The search covers 11 crystals of space group I4/mmm that contain silicon. Elastic constant C12 is calculated successively with PBEsol in the unnamed code until a value within 3.0 GPa of 153.5 GPa is found. The formation energy of each candidate is known from earlier calculations:

```
candidate     formation energy (eV/atom)
Na2La2Si3O10                     -2.8158
Sr2SiO4                          -2.9429
ZrCo2Si2                         -0.8909
ThNi2Si2                         -0.9099
ZrRu2Si2                         -0.8110
Nb2Si2C3                          0.3468
VCo2Si2                          -0.3990
MoSi2                            -0.6052
WSi2                             -0.4495
HfRu2Si2                         -0.7597
ZrCu2Si2                         -0.5458
```

For crystals of space group I4/mmm that contain silicon, earlier results indicate that the elastic constant C12 is mostly higher where the formation energy is higher. Candidates are selected accordingly.

Na2La2Si3O10 is calculated first. Result: 140.0 GPa.

The result falls short of the target. The next choice, ThNi2Si2, has a higher formation energy of -0.9099 eV/atom and gives 103.6 GPa.

For ThNi2Si2, the deviation from the target increased despite the trend in formation energy. The rule of thumb does not hold in every case. Since the value is below the target, Nb2Si2C3 is chosen for its higher formation energy (0.3468 eV/atom). Result: 173.6 GPa.

Linear estimate from the last two results: formation energy ≈ -0.0141 eV/atom. Nearest remaining candidate: VCo2Si2 (-0.3990 eV/atom), result 156.0 GPa.

The crystal sought has been found, after four runs.